Target lattice parameter c of YMg3Si2 (P6/mmm): search over pressure

Calculations with PET-MAD-S 1.6 in UPET 0.3.1 were used to determine the pressure at which the lattice parameter c of YMg3Si2 (P6/mmm) reaches 4.2735 Å, within 0.0010 Å. No settings other than 0, 0.5, 1 and 1.5 GPa were considered in the calculations.

The value obtained in the first run, at 0.5 GPa, is 4.2657 Å.
The next run used 0 GPa, which gave 4.2731 Å. This setting was chosen on the side indicated by physics, since pressure usually shortens the lattice parameters and the preceding value was too low.
The deviation from the target is within the tolerance. The search was therefore closed.